**A search over the strain along [010] under uniaxial stress for a given minimum direct gap of Ga2O3 (C2/m)**

Using PBE in Quantum ESPRESSO 7.5, we searched for the strain along [010] under uniaxial stress at which the minimum direct gap of Ga2O3 (C2/m) equalled 2.03 eV within 0.01 eV. Runs could be carried out only at 0, +1, +2 and +3 %, so the search was restricted to these settings.

The search started with a run at +1 %, which gave 1.99 eV. As the first value was too low and its trend unknown, a second run was made at +2 %, which gave 1.94 eV. The linear estimate from the last two runs was about +0.2 %. The closest setting available was 0 %, and it gave 2.03 eV. With the result inside the tolerance around the target of 2.03 eV, the search finished after three runs.